The aim is to find, among 12 crystals of two elements, one whose Debye temperature is 229.6 K to within 20.0 K. Each candidate is calculated in turn with LDA, using SIESTA 5.4.2. From earlier calculations, the mean nearest-neighbour distance is already known for every candidate:

| candidate | mean nearest-neighbour distance (Å) |
|---|---|
| NbIr (P4/mmm) | 2.77 |
| AuSn (CsCl type) | 2.99 |
| PdTe (NiAs type) | 2.78 |
| ZrAg (P4/nmm) | 2.85 |
| RuP2 (Pnnm) | 2.27 |
| YN (rock salt) | 2.41 |
| MgS (zinc blende) | 2.44 |
| GeS (rock salt) | 2.67 |
| Bi3Sb5 (R3m) | 2.96 |
| FeNi3 (Cu3Au type) | 2.44 |
| Ag3Pd (P-6m2) | 2.78 |
| ZnO (wurtzite) | 1.94 |

Among crystals of two elements, a larger mean nearest-neighbour distance has mostly gone with a lower Debye temperature in earlier results. We use that to guide the choice. The first candidate is ZrAg, and its Debye temperature comes out as 322.7 K. Being too high, this points towards a larger mean nearest-neighbour distance. The candidate AuSn, with a mean nearest-neighbour distance of 2.99 Å, gives 122.8 K. The linear estimate from the last two results is a mean nearest-neighbour distance of about 2.92 Å. We take Bi3Sb5, at 2.96 Å the nearest one left, and get 178.1 K. No candidate left to try has a mean nearest-neighbour distance between 2.85 Å and 2.96 Å, which is where the results so far and the search rule place the wanted crystal. The search therefore ends without finding it. For reference, the closest value was 178.1 K, for Bi3Sb5.